# A wanted formation energy among crystals that contain cadmium

Which of these 9 crystals that contain cadmium has a formation energy of -0.3022 eV/atom, within 0.0400 eV/atom? I calculate the formation energy one candidate at a time, with AM05 in SIESTA.

The table gives the known mean atomic mass of every candidate.

```
candidate    structure  mean atomic mass (u)
Cd2SeS          Pmn2_1                 83.96
Zn3CdO4             Pm                 46.57
Rb2CdPbI6       P4/mmm                125.19
CaCd2Sb2         P-3m1                101.68
Cd3PbTe4          Amm2                131.85
CdO          rock salt                 64.20
CsRbCd2Br6       Fm-3m                 92.26
Cd3Hg2Se3S2        R3m                103.94
Cd2NiAuPb2        F222                149.15
```

Among crystals that contain cadmium, a higher mean atomic mass has mostly gone with a higher formation energy in earlier results. This guides my choice. Starting with CdO: -1.1158 eV/atom. Below target. The next choice is Rb2CdPbI6, with a higher mean atomic mass of 125.19 u, giving -1.0895 eV/atom. Too low a result was obtained, and the next candidate, Cd2NiAuPb2, was picked for its higher mean atomic mass of 149.15 u. Its result is 0.0681 eV/atom. Linear estimate: the target lies near a mean atomic mass of 141.49 u. The closest remaining candidate is Cd3PbTe4 (131.85 u), which gives -0.2605 eV/atom. I found no match. From the results so far and the rule behind the search, the crystal I want should have a mean atomic mass between 125.19 u and 131.85 u, but none of the untried candidates falls in that range. The closest was Cd3PbTe4, at -0.2605 eV/atom.